### Biaxial strain in the (0001) plane as a control on the volume per atom of Zn2PCl (P3m1)

The target is a volume per atom of 22.4 Å³ for Zn2PCl (P3m1), within 0.1 Å³. We calculate with PBE+D3(BJ) in Quantum ESPRESSO 7.5 to locate the biaxial strain in the (0001) plane that gives it. Runs are available at -0.75, 0, +0.75 and +1.5 % and at no other setting.

We start at 0 % and obtain 22.0 Å³.

With the value too low, the study turns to the side that the physics favours, because stretching a crystal usually gives it more volume. It runs +1.5 % and obtains 22.5 Å³. The result lies within the tolerance, which ends the search after two runs.